**Screening of crystals of three elements for a target density**

The task was to find which of 9 crystals of three elements had a density of 12.111 g/cm³, within 0.200 g/cm³. The density was calculated with PBEsol in VASP for one candidate at a time.

Before the search began, the mean atomic mass of each candidate was known. It is given below.

```
candidate              mean atomic mass (u)
WMo3O8 (P2/m)                            50
Pd4SiGe3 (P2_1/m)                        84
TiSeS (Imma)                             53
Rb3FeF6 (I4/mmm)                         43
TiCuN2 (P6_3/mmc)                        35
MoSiC2 (P6_3mc)                          37
ScAgSn (half-Heusler)                    91
Y2HfO5 (Cmcm)                            55
Hf3MoC4 (Pm-3m)                          85
```

Among crystals of three elements, a higher mean atomic mass had mostly come with a higher density in earlier results, so this trend was followed when picking candidates.

For the first candidate, TiCuN2, the density was 6.146 g/cm³.

To bring the value up, a candidate with a higher mean atomic mass was needed. The choice was Hf3MoC4, at 85 u, and its result was 12.148 g/cm³.

This matched the target of 12.111 g/cm³, and the search was stopped.